Question: at which biaxial strain in the (0001) plane does the mean nearest-neighbour distance of InAs (wurtzite) reach 2.593 Å, within 0.003 Å? Calculations with PET-OMAD-S in UPET 0.3.1 are used to answer it. Runs are available only at -3, -1.5, 0, +1.5 and +3 %.

First, at 0 %: 2.636 Å.
Current result: too high. It is known that stretching a crystal usually moves its atoms apart. That points to -3 %, which gives 2.595 Å.
That is within tolerance of the target, so the search stops here.